You want to know what biaxial strain in the (0001) plane brings the minimum direct gap of Ga3InTe2Se2 (P3m1) to 0.308 eV, give or take 0.030 eV. I find out with r2SCAN+rVV10 in VASP. I relaxed the crystal structures beforehand with PBE+D3(BJ), a different method from the one behind these values. I can run the calculations at -1, 0, +1 and +2 % and at no other settings.

I start at 0 % and get 0.642 eV. Too high so far, and one point does not show which way to move. A second run at +2 % gives 0.320 eV. That result is close enough to 0.308 eV, and the search ends after two runs.